The lattice parameter a of TiSi2GeO8 (P3m1) versus the pressure, and where it meets the target

Using LDA in SIESTA, I searched for the pressure at which TiSi2GeO8 (P3m1) has a lattice parameter a of 5.33 Å, within 0.01 Å. Runs were only possible at 0, 5, 10, 15 and 20 GPa, so the answer is limited to those points.

At 0 GPa, the first calculation comes out at 5.41 Å. Given that pressure usually shortens the lattice parameters and that the result is too high, 10 GPa is next. That run returned 5.25 Å.

From a linear estimate through the last two runs, the target should be near 5.0 GPa. The closest available setting, 5 GPa, gives 5.33 Å. That matches 5.33 Å within tolerance, so the search is done.